For GaCuO2 (R-3m), the question is which pressure brings the minimum optical phonon frequency to 107.68 cm⁻¹ within 0.70 cm⁻¹. Calculations with PET-OMAD-S in UPET were used to find out. Because the available runs cover just 0, 5, 10, 15 and 20 GPa, the question can only be answered to the resolution of these settings.

I started at 5 GPa, which gives 119.00 cm⁻¹. The value is above the target, but with only one result the direction is unclear, so I tried 0 GPa next, which gives 121.19 cm⁻¹. This moved away from the target, so I went in the opposite direction to 10 GPa, which gives 114.95 cm⁻¹. A linear estimate from the last two runs puts the target at roughly 21.7 GPa, so the next run was at 20 GPa, the closest setting available. It gives 107.95 cm⁻¹. This is within the tolerance, so the search ended here.